Here the target is an effective electron mass of 0.330 mₑ, within 0.010 mₑ. There are 8 crystals of space group Fm-3m to choose from. We work through them one at a time with WC in FLEUR. The calculations used structures already relaxed with a different method, PBE. Below is the minimum direct gap for each candidate. These values come from earlier calculations.

| candidate | minimum direct gap (eV) |
|---|---|
| LiLaSn2O6 | 1.299 |
| Cs2NaYF6 | 6.805 |
| Cs2AgAsCl6 | 2.245 |
| Sr2HfGeO6 | 4.053 |
| ZrTiGe2O6 | 1.595 |
| BaSrTi2O6 | 1.744 |
| Cs2NaBiF6 | 5.101 |
| CsRbCd2F6 | 3.058 |

Among crystals of space group Fm-3m, a larger minimum direct gap mostly goes with a larger effective electron mass. We use this to choose the next candidate.

First up is Cs2NaBiF6, with a result of 2.878 mₑ.

A smaller minimum direct gap should bring the value down. So we try LiLaSn2O6, at 1.299 eV. The result is 0.203 mₑ.

A straight line through the last two results puts the target at a minimum direct gap of about 1.480 eV. Of the candidates left, ZrTiGe2O6 comes nearest, at 1.595 eV, and it gave 0.277 mₑ.

A larger minimum direct gap should bring the value up. So we try Cs2AgAsCl6, at 2.245 eV. The result is 0.333 mₑ.

That is the crystal we wanted. It took four runs.